Search over 12 films that contain nickel for a maximum atomic spin moment of 0.82 μB, to within 0.10 μB. Calculations: WC in SIESTA, one crystal at a time. All crystal structures had first been relaxed with PBEsol. Density of states near the Fermi level for each candidate, from earlier calculations:

| candidate | crystal structure | film | DOS within 0.2 eV of the Fermi level (states/eV per atom) |
|---|---|---|---|
| MnFeNi(100) | I4mm | 3.6 Å | 1.2 |
| CoNi4(001) | C2/m | 15.7 Å | 1.4 |
| CoNi2Cu(110) | Pmm2 | 4.0 Å | 1.2 |
| Fe3NiP2(100) | Pmn2_1 | 7.0 Å | 0.8 |
| FeCo2Ni(100) | I-4m2 | 5.2 Å | 1.1 |
| Fe2CoNi(110) | P4/mmm | 8.1 Å | 0.8 |
| NiCu(110) | C2/m | 4.7 Å | 1.3 |
| NiPd(001) | C2/m | 8.6 Å | 1.5 |
| FeNi2(110) | I4/mmm | 5.2 Å | 1.2 |
| NiPt2(0001) | CdI2 type | 6.5 Å | 1.5 |
| MnGaNi2(100) | I4/mmm | 5.6 Å | 0.7 |
| FeCoNi(100) | I4mm | 3.7 Å | 1.2 |

In earlier results for films that contain nickel, a smaller maximum atomic spin moment was mostly found together with a higher density of states near the Fermi level. This steers the choice.

First candidate: MnFeNi(100), maximum atomic spin moment 3.84 μB. Since the last result is too high, tried NiPd(001) (a higher density of states near the Fermi level, 1.5 states/eV per atom) and got 0.83 μB. Match found: this is the crystal that was looked for. Search closed.